# Screening crystals that contain sulfur for a wanted density

We have 10 crystals that contain sulfur and want the one whose density is 5.282 g/cm³, within 0.100 g/cm³. Each candidate gets its own r2SCAN calculation in the unnamed plane-wave code, one after another. Each candidate's mean atomic mass is already available, as listed here:

| candidate | mean atomic mass (u) |
|---|---|
| SnPb3S4 (Cmmm) | 109 |
| GeSn3S8 (C2) | 57 |
| LaLuNb2S8 (I-4) | 63 |
| TaCu3S4 (I-42m) | 62 |
| Cu2ZnSnS4 (P-42m) | 55 |
| Sc3S2 (R-3m) | 40 |
| Ba2AlOsS6 (Fm-3m) | 68 |
| BeSO4 (F-43m) | 18 |
| InBiS2 (P2_1/m) | 97 |
| WMoS6 (P4/mmm) | 59 |

We lean on earlier results for crystals that contain sulfur here, which show that those with a higher mean atomic mass mostly also have a higher density.

Our first pick is Sc3S2. It comes out at 3.373 g/cm³. We're below the target, so we pick Ba2AlOsS6, whose mean atomic mass of 68 u is higher. That gives 5.269 g/cm³. So this is the crystal we were looking for.